Candidates for a target density among crystals of space group Cmmm

This memo records a search among 12 crystals of space group Cmmm for a density of 7.1 g/cm³ within 0.2 g/cm³, calculating one candidate at a time with PET-OMat-S in UPET.

Known mean atomic mass for all candidates:

| candidate | mean atomic mass (u) |
|---|---|
| CaAg2Pt3 | 140.2 |
| LaCu2Pt3 | 141.9 |
| Ta2O5 | 63.1 |
| Y2AlGaCo8 | 62.2 |
| Al8CoNi5Cu2 | 43.5 |
| ScHf | 111.7 |
| YRh2ReSi2 | 89.5 |
| WMoSi2Ge2 | 80.2 |
| Ti8CN3 | 36.4 |
| CrSnO4 | 39.1 |
| ZrNb3 | 92.5 |
| TiW | 115.9 |

Among crystals of space group Cmmm, mean atomic mass and density mostly rise together in earlier results: a higher mean atomic mass goes with a higher density. The search uses this.

Candidate 1: Ti8CN3. Result: 4.8 g/cm³. The last value is too low. Moving to a higher mean atomic mass, the next candidate is Ta2O5, with 63.1 u. It gives 7.4 g/cm³. From a straight line through the two latest results, the target corresponds to a mean atomic mass of about 60.0 u. The next candidate is Y2AlGaCo8, at 62.2 u, with a result of 7.2 g/cm³. This crystal is the one sought. The search is complete.